In this section, the pressure was sought at which the lattice parameter c of BaGa2As2 (P2_1/c) reached 7.5491 Å to within 0.0070 Å. The runs were made with PBEsol in GPAW 26.7.0. No settings other than 0, 1.5, 3 and 4.5 GPa could be used for the runs.

The search began at 0 GPa, where the value came out at 7.6377 Å. Because pressure usually shortens the lattice parameters, and the value up to this point was too high, 1.5 GPa was taken as the next setting. It yielded 7.5982 Å. A linear estimate from the last two runs placed the target near 3.4 GPa. The run was made at the nearest available setting, 3 GPa, and gave 7.5505 Å. The result was therefore close enough to the target of 7.5491 Å, and no further runs were made.